Calculations with PBEsol in VASP 6.6.1 are used to find the biaxial strain in the (001) plane at which the strain normal to the plane of Zr2TiNbSi4 (Pmmm) comes to 1.105 %, within 0.200 %. The available runs cover -2.4, -1.2, +1.2 and +2.4 % and nothing in between.

At -2.4 %, the first calculation yields 2.520 %.

The value so far is too high. Since a crystal that is stretched in a plane usually gets thinner across it, the next setting to try is +1.2 %, which gives -1.167 %.

Drawing a straight line through the last two points puts the target near -1.0 %. The closest setting we can use is -1.2 %, and it yields 1.177 %.

With the target reached within the tolerance, no further runs are needed. In total the search took three runs.